A formation energy of -2.3972 eV/atom, within 0.0800 eV/atom, is the target of this search among 9 crystals that contain hafnium. For each candidate, the formation energy is obtained from a separate PBEsol calculation in VASP 6.6.1. Earlier calculations provide the volume per atom for each candidate. These values are collected below.

| candidate | volume per atom (Å³) |
|---|---|
| ZrHfNb2Si8 (Imm2) | 15.37 |
| HfGeSe (P4/nmm) | 18.27 |
| HfTaPb2O6 (P4/mmm) | 13.55 |
| HfTi2NbO8 (Pmmm) | 11.24 |
| HfSiGeSnO8 (Imm2) | 10.44 |
| HfNbAs4 (Cm) | 18.44 |
| ZrHf2TiN4 (C2/m) | 11.02 |
| Hf4CdPt (C2/m) | 19.81 |
| HfTiZn2Cd2Pd2 (Pmm2) | 16.62 |

In earlier results for crystals that contain hafnium, the formation energy is mostly higher when the volume per atom is larger. The selection of candidates is based on this.

The first candidate is HfTiZn2Cd2Pd2, for which a formation energy of -0.2370 eV/atom is obtained. A smaller volume per atom is sought in the next candidate because the last result lies above the target. This leads to HfSiGeSnO8, with 10.44 Å³, which gives -2.3935 eV/atom. The target is thereby met within the tolerance, and this crystal is taken as the one looked for.